Aim: find the share of S replaced by Se at which Sb4Te3S3 (Cm) has a volume per atom of 28.51 Å³ (tolerance 0.04 Å³). Method: PBEsol, run in CP2K 2026.2. Possible settings for the runs: 0, 33.3, 66.7 and 100 % only.

At 100 % the result is 29.28 Å³.

An end setting was used first and its value is too high. Only one side is left to search, and 66.7 % comes next, with 28.52 Å³. That meets the target of 28.51 Å³ within tolerance. No further runs needed.